For GaInO3 (R32), I want the biaxial strain in the (0001) plane that puts the minimum direct gap at 3.21 eV, within 0.02 eV. The runs use GLLB-SC in GPAW. The calculations start from structures previously relaxed with PBE. My calculations cover -2.4, -1.2, 0, +1.2 and +2.4 % and nothing else.

At -1.2 %, the first result is 3.39 eV. The result lies above the target, but the direction is not yet clear from one run, so I try 0 %. That gives 3.31 eV.

A linear estimate gives about +1.5 %. The nearest setting to that is +1.2 %, where the result is 3.20 eV. This result is within the tolerance, which ends the search after three runs.